This section seeks the share of S replaced by Te that brings the lattice parameter c of GeS2 (I-42d) to 9.202 Å within 0.010 Å, using a series of r2SCAN calculations in the unnamed code. The set of settings at which calculations were possible is limited to 0, 3.12, 5 and 12.5 %.

Calculated at 3.12 %, the value is 9.049 Å. This value is too low. Since a single run does not indicate in which direction to proceed, a second calculation is made at 12.5 %, which yields 9.206 Å. With this result inside the tolerance, the search is complete after two runs.